**Searching crystals of space group Pm for a wanted minimum optical phonon frequency**

Sought is a crystal among 14 crystals of space group Pm whose minimum optical phonon frequency lies within 4 cm⁻¹ of 48 cm⁻¹. Calculations use PET-OMat-S in UPET, one candidate after another. Given data: the bulk modulus of every candidate, taken from earlier calculations.

| candidate | bulk modulus (GPa) |
|---|---|
| Zn5HgS6 | 65.1 |
| Cd3PbSe2S2 | 42.4 |
| Co2PdPtGe4 | 140.3 |
| Fe2CoPtB4 | 263.1 |
| NiCu4AgBi2 | 90.6 |
| Co2PdIrGe4 | 143.5 |
| ZrZnAl2N4 | 158.0 |
| TaNi2PtSi4 | 163.4 |
| HfV3Si4 | 165.4 |
| TaSiC2 | 195.4 |
| Ni2Cu3Ag | 149.2 |
| PdPt2RuSi4 | 175.9 |
| Ta3NiSi4 | 176.4 |
| Cs3KAg2Sb2 | 13.3 |

Guide for the choice: in earlier results for crystals of space group Pm, the minimum optical phonon frequency is mostly higher where the bulk modulus is higher.

Starting with Co2PdPtGe4, the result is 76 cm⁻¹.

Above the target: a lower bulk modulus is needed, and NiCu4AgBi2, at 90.6 GPa, gives 51 cm⁻¹.

Match found. The search is complete after two runs.